For AlInAs2 (P3m1) I look for the biaxial strain in the (11-20) plane at which the volume per atom comes to 25.552 Å³, within 0.050 Å³, using r2SCAN calculations in VASP. For this question I work with the settings -3, -2, -1 and 0 % only, because those are the ones at which a run can be done.

My first calculation is at -3 %. It gives 24.620 Å³. I have a value that is too low. Because stretching a crystal usually gives it more volume, the next setting to try is -2 %, and it yields 24.909 Å³. A linear estimate based on the last two runs points to about +0.2 %. At 0 %, the nearest available setting, the result is 25.548 Å³. This is near enough to 25.552 Å³, and the search is finished.